For WP2 (Cmc2_1), the question is which biaxial strain in the (001) plane brings the density to 9.531 g/cm³, within 0.020 g/cm³. Runs with MS-B86bl in VASP settle it. Only a discrete set of settings can be examined here, namely -2, -1, 0, +1 and +2 %.

A first calculation at 0 % yields 9.297 g/cm³. The value so far is too low. Since stretching a crystal usually lowers its density, the next setting lies on the side that corrects this, and it is -1 %. It gives 9.420 g/cm³. A straight line through the last two points meets the target at about -1.9 %. The nearest available setting, -2 %, yields 9.544 g/cm³. The target of 9.531 g/cm³ is thus met within the tolerance, and the search ends.

For reference, the runs are gathered below in the sequence in which they were performed.

\begin{tabular}{lr}
\hline
strain (\%) & density (g/cm³) \\
\hline
0 & 9.297 \\
-1 & 9.420 \\
-2 & 9.544 \\
\hline
\end{tabular}